### Which of the crystals that contain germanium has the wanted band gap

Among 8 crystals that contain germanium, which one reaches a band gap of 1.416 eV, to within 0.200 eV? Candidates are calculated one by one with G0W0@PBE in VASP. The crystal structures had been relaxed with PBEsol before these calculations. Each candidate's mean atomic mass is already available and appears in the table below.

```
candidate      structure  mean atomic mass (u)
Si2Ge3Sn           I-4m2                 65.46
Si2GeSnO8            P-1                 31.29
HfNiGe      half-Heusler                103.27
SiGeO4            I4_1md                 27.45
GePbC2             P-4m2                 75.96
SiGeN2O             P2_1                 28.95
Ti2Pt2SiGe         P-4m2                 97.77
SiGe3               C2/m                 61.49
```

Earlier results for crystals that contain germanium show that those with a higher mean atomic mass mostly have a smaller band gap. This guides the choice of the next candidate.

The calculation for SiGeN2O, the first candidate, gives 5.947 eV. That is too high, so the next candidate should have a higher mean atomic mass: Ti2Pt2SiGe, with 97.77 u. It gives 1.282 eV. The search is complete after two runs, since this crystal is the one that was looked for.